### SrZrTe6 (single layer): finding the biaxial strain in its plane for a given mean nearest-neighbour distance

We seek the biaxial strain in its plane at which SrZrTe6 (single layer) has a mean nearest-neighbour distance of 3.094 Å (tolerance 0.002 Å). The mean nearest-neighbour distance is calculated with PBEsol, using VASP. Calculations can only be run at the following settings: 0, +1.2, +2.4 and +3.6 %.

Starting at +1.2 %, the calculation gives 3.083 Å. The value so far is too low. Since stretching a crystal usually moves its atoms apart, the next setting to try is +3.6 %, which gives 3.104 Å. Linearly, the target would lie at about +2.5 %. The closest setting available is +2.4 %. It gives 3.094 Å. This falls within the tolerance, which ends the search.